Using VASP with PBEsol, we search for the pressure at which Sr2CaWO6 (Fm-3m) has a density of 6.116 g/cm³, to within 0.020 g/cm³. Runs can be done at 0, 2, 4, 6 and 8 GPa, but not at any setting in between or beyond.

A first calculation at 0 GPa yields 5.861 g/cm³. The value we have is too low, and we know that pressure raises the density. That points us to 2 GPa. This run gives 5.950 g/cm³. A linear estimate from the last two runs points to about 5.7 GPa. We use 6 GPa, the nearest setting we can run, and obtain 6.115 g/cm³. That meets the target of 6.116 g/cm³. The search is complete after three runs.